# Which biaxial strain in the (001) plane gives the target strain normal to the plane in GeSn (zinc blende)

Which biaxial strain in the (001) plane gives GeSn (zinc blende) a strain normal to the plane of 2.46 %, within 0.20 %? This is found by calculation, with LDA in CP2K 2026.2. Calculations are limited to -3, -1.5, +1.5 and +3 %.

Starting at +3 %, the value comes out at −2.53 %. The value so far is too low. Since a crystal that is stretched in a plane usually gets thinner across it, the next setting is +1.5 %, on the side this points to. It gives −1.25 %. A straight line through the two latest points meets the target at roughly −2.8 %. Next is −3 %, the nearest available, giving 2.45 %. That is within the tolerance, so the search ends here.